Among 15 chlorine-doped crystals, we looked for a crystal with a substitution energy of 0.321 eV, within 0.070 eV. Each candidate was calculated separately with PBE+D3(BJ) in VASP 6.6.1. We started from the distance to the site's neighbours of the candidates, which earlier calculations had already provided, as given below.

| candidate | crystal structure | defect | mean distance to neighbours (Å) |
|---|---|---|---|
| Pt3Se5S | P3m1 | Cl-doped, cell of 36 atoms | 2.59 |
| TaMoSe2S2 | R3m | Cl-doped, cell of 24 atoms | 2.48 |
| TaNbSe2S2 | P3m1 | Cl-doped, cell of 24 atoms | 2.59 |
| HfSnSe3S | P3m1 | Cl-doped, cell of 24 atoms | 2.78 |
| Sb4Se3S3 | Pm | Cl-doped, cell of 40 atoms | 2.87 |
| PtSeS | P-3m1 | Cl-doped, cell of 24 atoms | 2.56 |
| Mo2Se3S | Pmn2_1 | Cl-doped, cell of 24 atoms | 2.50 |
| Sn4SeS7 | P3m1 | Cl-doped, cell of 36 atoms | 2.78 |
| Al4TeSe2S | P3m1 | Cl-doped, cell of 32 atoms | 2.62 |
| W3MoSe8 | Pmm2 | Cl-doped, cell of 24 atoms | 2.50 |
| HfSe2 | CdI2 type | Cl-doped, −0.75% biaxial strain in the (0001) plane, cell of 27 atoms | 2.67 |
| ZrW3S8 | P-6m2 | Cl-doped, cell of 36 atoms | 2.52 |
| Sn2SeS3 | P2/m | Cl-doped, cell of 24 atoms | 2.76 |
| Mo4TeSe5S2 | P3m1 | Cl-doped, cell of 36 atoms | 2.50 |
| CrO3 | Ama2 | Cl-doped, cell of 32 atoms | 2.15 |

The choice of the next candidate followed earlier results for chlorine-doped crystals, in which a larger distance to the site's neighbours was mostly accompanied by a lower substitution energy.

Cl-doped Sb4Se3S3 was taken first, and its substitution energy came out at -0.002 eV. Since the value was too low, the next candidate had a smaller distance to the site's neighbours. This was Cl-doped Sn4SeS7, with a distance to the site's neighbours of 2.78 Å, and it gave -0.143 eV. With Cl-doped Sn4SeS7, the result moved away from the target although the rule of thumb suggested otherwise, so the distance to the site's neighbours was not the only factor at work. The search continued. Because the last result was too low, Cl-doped HfSe2, with a smaller distance to the site's neighbours of 2.67 Å, was calculated next and gave -0.623 eV. Against expectation from the rule of thumb, the value for Cl-doped HfSe2 moved away from the target, so other factors besides distance to the site's neighbours played a part. The search was continued. Since the value was too low, the next candidate had a smaller distance to the site's neighbours. This was Cl-doped TaMoSe2S2, with a distance to the site's neighbours of 2.48 Å, and it gave 0.347 eV. With this result close enough to 0.321 eV, the search among the crystals was complete.